Finding the thickness of a film with (10-10) faces that gives CdTe (wurtzite) a chosen band gap

At what thickness of a film with (10-10) faces does the band gap of CdTe (wurtzite) reach 1.195 eV, within 0.030 eV? We answer this with calculations using PBE in GPAW. Only the following settings are available for runs: 4, 8.1, 12.1 and 16.2 Å.

The run at 4 Å comes first and gives 1.714 eV. The result at the extreme setting exceeds the target, which leaves settings on a single side. Of these, 12.1 Å is the next to run, and it returns 1.208 eV. Since this is within the tolerance, the search is finished after two runs.